Calculations with CHGNet 0.3.0+D3(BJ) in the chgnet package are used to find the pressure at which the lattice parameter a of YScAlN3 (I4mm) comes to 3.203 Å, within 0.003 Å. The available runs cover 0, 3, 6, 9 and 12 GPa and nothing in between.

The first run, at 0 GPa, gives 3.239 Å. The value so far is too high. Since pressure usually shortens the lattice parameters, the next setting to try is 3 GPa, which gives 3.219 Å. The last two results, joined by a straight line, suggest about 5.4 GPa. At 6 GPa, the nearest setting on offer, the value is 3.203 Å. With the target reached within the tolerance, no further runs are needed. In total the search took three runs.